## Worked example: choosing among point defects in crystals that contain magnesium by maximum gap near the Fermi level

The task is to pick from 14 point defects in crystals that contain magnesium the one whose maximum gap near the Fermi level comes within 0.080 eV of 0.962 eV. Calculations with PBEsol in VASP are run for one candidate at a time. From earlier calculations we have the distance to the site's neighbours for each candidate. These values are shown below.

```
candidate	crystal structure	defect	mean distance to neighbours (Å)
MgZnSiO4	I2_12_12_1	Cd-doped, cell of 28 atoms	2.17
MgZnAl4O8	F-43m	F-doped, cell of 28 atoms	2.10
MgCrO4	Cmcm	16.7% Nb	1.84
NaMgSb	P4/nmm	Li-doped, cell of 24 atoms	3.20
MgCdSn2O6	R3	25% Al	1.96
MgAl2Se2S2	I4_1md	12.5% Cl	2.68
Mg2C3	Pnnm	Ba-doped, cell of 30 atoms	2.69
Mg2SiGeN4	P2_1	Sb-doped, cell of 32 atoms	2.07
MgCdTe2	P-4m2	Li-doped, cell of 32 atoms	2.71
BaMg2P2	P-3m1	25% Rb	3.31
Mg4Zn3O7	R3m	4.76% N	2.11
MgIn4CdO8	F-43m	12.5% F	2.38
MgSe2O5	Pbcn	S-doped, cell of 32 atoms	1.57
Mg2Zn3HgS6	P3m1	In-doped, cell of 36 atoms	2.56
```

For point defects in crystals that contain magnesium, earlier results indicate that distance to the site's neighbours and maximum gap near the Fermi level mostly run against each other. A larger distance to the site's neighbours tends to mean a smaller value of maximum gap near the Fermi level, and we let this steer the search.

1. First we calculate Li-doped MgCdTe2 and obtain a maximum gap near the Fermi level of 1.464 eV.
2. Since the result is too high, we choose Li-doped NaMgSb, whose distance to the site's neighbours of 3.20 Å is larger. The calculation gives 1.000 eV.

We have therefore found the crystal we were looking for, after two runs in total.